Goal: find, among 11 crystals of space group Pm, a crystal with a band gap of 0.682 eV, within 0.070 eV. We run PBEsol in GPAW 26.7.0 on one candidate at a time. The geometries come from an earlier relaxation with r2SCAN.

We already have the mean atomic mass for every candidate, listed below.

| candidate | mean atomic mass (u) |
|---|---|
| KNaH2SeS | 29 |
| WSiC2 | 59 |
| ZnCd3S4 | 66 |
| Ge3Sn3N8 | 49 |
| ZnCd3Se4 | 90 |
| HfSi2GeO8 | 36 |
| TiVW2C2 | 82 |
| ZnCd3Te4 | 114 |
| Pd4Ir4Si7Ge | 91 |
| Ni2Pd4GeSn2 | 95 |
| ZnCdSeS | 72 |

Looking at earlier results for crystals of space group Pm, we see that a higher mean atomic mass usually comes with a smaller band gap. That tells us where to look. We start with TiVW2C2, and its band gap comes out at 0.000 eV. This is too low. A crystal with a lower mean atomic mass is next. This is WSiC2, with a mean atomic mass of 59 u. It gives 0.000 eV. Too low. Next is HfSi2GeO8, whose mean atomic mass is lower at 36 u, and it gives 1.700 eV. From a straight line through the last two results, the target sits at about 50 u in mean atomic mass. Nearest of the remaining candidates is Ge3Sn3N8 (49 u), which gives 0.693 eV. So the search stops here: this crystal is the one, found after four runs.